**Search among films that contain tellurium for a target ionisation energy**

The task is to find which of 13 films that contain tellurium has an ionisation energy of 5.010 eV, within 0.080 eV. The ionisation energy is calculated for one candidate at a time, with SCAN in VASP. Atomic positions and cells were relaxed beforehand with PBE.

The band gap of each candidate is known from earlier calculations. The table lists these values.

| candidate | crystal structure | film | band gap (eV) |
|---|---|---|---|
| Na2Li4Te3(111) | – | 11 Å, Na at the surface | 2.1 |
| Ge2PbTe3(11-20) | – | 13 Å, Pb at the surface | 0.5 |
| Zn2Cd3TeSe4(010) | Cm | 4.3 Å | 2.3 |
| Li4Cu2Te3(111) | – | 11 Å, Cu at the surface | 1.1 |
| HgTe(110) | zinc blende | 4.7 Å | 1.3 |
| Mg6Te2SeS3(10-10) | P31m | 19.2 Å | 2.9 |
| Cs2TeC2SN2(100) | – | 8 Å, Te at the surface | 4.1 |
| GeTe(11-20) | – | 13 Å, Ge at the surface | 0.7 |
| Mg4TeSe3(11-20) | R3m | 4.3 Å | 3.4 |
| SnTe(001) | rock salt | 9.6 Å | 0.3 |
| Sn4PbTe5(110) | I4/mmm | 9.7 Å | 0.4 |
| Sc2GeTe4(100) | I-4m2 | 8.9 Å | 0.7 |
| GeSnTeS(11-20) | R3m | 8.3 Å | 1.0 |

For films that contain tellurium, earlier results link band gap and ionisation energy. A higher value of one mostly comes with a higher value of the other. The choice of candidates follows this.

Mg6Te2SeS3(10-10) is calculated first. It gives 6.191 eV.

The target is lower than this. A smaller band gap is needed. HgTe(110), with 1.3 eV, yields 5.162 eV.

The straight line through the last two results points to a band gap of about 1.1 eV. The next candidate is Li4Cu2Te3(111), at 1.1 eV. Its value is 5.138 eV.

This is above the target. The next crystal is GeSnTeS(11-20), whose band gap of 1.0 eV is smaller. It gives 4.988 eV.

This is within the tolerance. This crystal is the one sought.